The task is to find, among 11 films with (100) faces, one whose ionisation energy is 9.9 eV, within 0.1 eV. I calculate candidates one by one with r2SCAN+D4 in VASP. Before these calculations, r2SCAN serves to relax the crystal structures.

Here is the band gap for each candidate, as known from earlier calculations.

```
candidate,crystal structure,film,band gap (eV)
KAgSb2S4(100),C2,17.1 Å,1.5
Al2InSb3(100),I-4m2,11.1 Å,0.8
AlGa2P3(100),C2,17.3 Å,1.4
NaMgSb(100),P4/nmm,11.5 Å,1.3
LaCuSeO(100),P4/nmm,4.0 Å,1.4
NaBF4(100),Cmcm,6.8 Å,9.0
AlGaInN3(100),P2_1,9.8 Å,1.7
Ga3Sb2As(100),I-4m2,6.3 Å,0.2
InI(100),Cmcm,9.5 Å,2.0
Cd2TeSe(100),P4/nmm,8.3 Å,1.3
ZnCd2SeS2(100),I-4m2,4.1 Å,2.4
```

For films with (100) faces, earlier results show the band gap and the ionisation energy mostly rising together. I use this to pick the next candidate. I start with Al2InSb3(100), which gives 4.9 eV. The value is too low. Next is NaBF4(100), with a larger band gap of 9.0 eV, and it gives 9.9 eV. It falls within the tolerance, so this crystal is the one, found after two runs.